# A scan over the biaxial strain in the (100) plane to reach a wanted strain normal to the plane for HfTi3N4 (C2/m)

Our aim is a strain normal to the plane of -1.0 % for HfTi3N4 (C2/m), within 0.2 %. The setting to vary is the biaxial strain in the (100) plane, and each run is a PBEsol calculation in VASP. Runs can be done at -2.4, -1.2, +1.2 and +2.4 %, but not at any setting in between or beyond.

The search begins at -1.2 %, with a result of 0.9 %.

The current result is too high. Given that a crystal that is stretched in a plane usually gets thinner across it, the setting +1.2 % is the sensible next step, and it yields -0.9 %.

This lies within the tolerance, and we stop here after two runs.